### A search among crystals that contain germanium for a chosen band gap

Goal: a band gap of 3.14 eV, to within 0.10 eV. The candidates are 11 crystals that contain germanium. r2SCAN calculations in VASP 6.6.1 are run for one at a time. Structure relaxation was done separately, with PBE.

The mean atomic mass of each candidate is already known:

```
candidate           mean atomic mass (u)
Mn2HgGe (Pmmm)                      95.8
GdFe2Ge2 (I4/mmm)                   82.8
TaFeGePbO6 (F-43m)                  61.3
Y2SiGeO7 (Pm)                       35.5
HfTiGe2O8 (I-4m2)                   41.6
HfGeN2 (P4/mmm)                     69.8
SiGePb2C4 (P-42m)                   70.4
Si5Ge6Pb (Cm)                       65.3
Ge2Sn2Te3Se (Cm)                   105.6
Fe2SiGe (P2_1)                      53.1
LaCrGe3 (P6_3/mmc)                  81.8
```

Earlier results for crystals that contain germanium show a trend. Those with a higher mean atomic mass mostly have a smaller band gap. This guides the choice.

We start with Fe2SiGe. The result is 0.00 eV.

The value is below the target. Next is Y2SiGeO7, with a lower mean atomic mass of 35.5 u. It gives 4.73 eV.

The linear estimate is a mean atomic mass of about 41.4 u. Nearest among the rest is HfTiGe2O8, with 41.6 u. Its result is 3.12 eV.

This is within the tolerance. It is the crystal we were looking for.